Here are 11 crystals that contain gallium. We want one whose basal-plane lattice thermal conductivity at 300 K comes to 13 W/(m K), within 2 W/(m K). Candidates are calculated one after another with PBEsol in the unnamed code.

Before any calculation, the mean atomic mass of every candidate is at hand:

| candidate | mean atomic mass (u) |
|---|---|
| Al4GaN5 (R-3m) | 24.8 |
| InGaZnO4 (R3m) | 44.8 |
| GaIn3N4 (P6_3mc) | 58.8 |
| Ga2In5N7 (R3m) | 58.0 |
| AlGa2InSb4 (P3m1) | 96.0 |
| Ga2Se3 (I4_1md) | 75.3 |
| Ga4B2Sb3As3 (P3m1) | 74.2 |
| Ga3In2As5 (I-4m2) | 81.3 |
| Ga7Sb2As4P (R3m) | 75.9 |
| Ga7Sb6As (R3m) | 92.4 |
| Al2GaInSb4 (P-4m2) | 90.7 |

The choice of candidates draws on a trend seen in crystals that contain gallium. There, a higher mean atomic mass mostly goes with a lower basal-plane lattice thermal conductivity at 300 K.

1. First up is Al2GaInSb4, with a result of 16 W/(m K).
2. That is too high, so the next candidate should have a higher mean atomic mass. The choice is AlGa2InSb4, whose mean atomic mass is 96.0 u. It gives 13 W/(m K).

This crystal matches 13 W/(m K) closely enough. The search is over.